One at a time, candidates from 12 crystals of space group Fm-3m are calculated with HSE06@PBE in GPAW, until one shows a minimum direct gap of 1.090 eV within 0.200 eV. Structural relaxation was done beforehand with PBE, a different method from that of the calculations themselves.

For each candidate, the mean atomic mass is already known:

| candidate | mean atomic mass (u) |
|---|---|
| Rb2SeBr6 | 81 |
| Cs2NaInF6 | 52 |
| Sr6BiSbN2 | 88 |
| MgPb2TeO6 | 66 |
| KLaHf2O6 | 63 |
| Ba2TaBiS6 | 86 |
| Rb2SnCl6 | 56 |
| Sr6BiPN2 | 79 |
| RbKZn2F6 | 37 |
| Ba2ZrHfO6 | 64 |
| K2PtI6 | 115 |
| Sr6BiAsN2 | 84 |

Earlier results for crystals of space group Fm-3m show that those with a higher mean atomic mass mostly have a smaller minimum direct gap. This guides the choice of the next candidate.

The search starts with Ba2TaBiS6, whose minimum direct gap comes out as 2.185 eV.

The result is above the target. The next candidate, Sr6BiSbN2, has a higher mean atomic mass of 88 u and gives 1.189 eV.

This is the crystal the search was looking for, found after two runs.